Among 10 crystals of space group Cmce, one is sought whose volume per atom equals 31.94 Å³ to within 0.70 Å³. Calculations with rev-vdW-DF2 in VASP are made for a single candidate at a time. For each candidate, the mean atomic mass is available in advance, as follows.

```
candidate  mean atomic mass (u)
Cl                        35.45
Te2C                      89.07
Se2C                      56.65
SnO                       67.35
CuO                       39.77
PbI2                     153.67
CO2                       14.67
Br                        79.90
As                        74.92
SnS                       75.38
```

For crystals of space group Cmce, previous results indicate that the volume per atom is mostly larger where the mean atomic mass is higher, and the search makes use of this.

The first candidate is Br, whose volume per atom comes out at 30.16 Å³.

The result lies below the target. The next choice, Te2C, has a higher mean atomic mass of 89.07 u and gives 32.27 Å³.

This is the crystal that was sought, and the search ends here.